We had 13 crystals that contain oxygen and wanted one with a maximum zone-centre phonon frequency without LO shift of 646.63 cm⁻¹, give or take 20.00 cm⁻¹. Each candidate took its own BLYP calculation in SIESTA 5.4.2, one after the other.

Earlier calculations had already given us the mean nearest-neighbour distance of all the candidates. They are listed here.

```
candidate,structure,mean nearest-neighbour distance (Å)
TiSiO4,Cmmm,1.863
Ca2TaBiO6,P4/mmm,2.248
ZnO,P4_2/mnm,1.982
Ba3MgO,Pm-3m,3.074
ZrO2,P4_2/nmc,2.097
HfWO4,P4/mmm,2.184
MgNb2Pb3O9,P-3m1,2.169
Sr3MgO,Pm-3m,2.899
PbTiO3,cubic perovskite,2.172
TiSiO4,F-43m,1.679
TiO2,P4_2/nmc,1.905
SnO2,P4_2/nmc,2.103
HfO2,P4_2/nmc,2.077
```

The choice was guided by earlier results for crystals that contain oxygen, where those with a larger mean nearest-neighbour distance mostly had a lower maximum zone-centre phonon frequency without LO shift.

The first candidate was TiSiO4 (Cmmm), and its maximum zone-centre phonon frequency without LO shift came out as 813.10 cm⁻¹.

To bring the value down, the next pick had a larger mean nearest-neighbour distance. It was SnO2, whose mean nearest-neighbour distance was 2.103 Å, and the result was 642.86 cm⁻¹.

That result met the target, and we were done after two runs.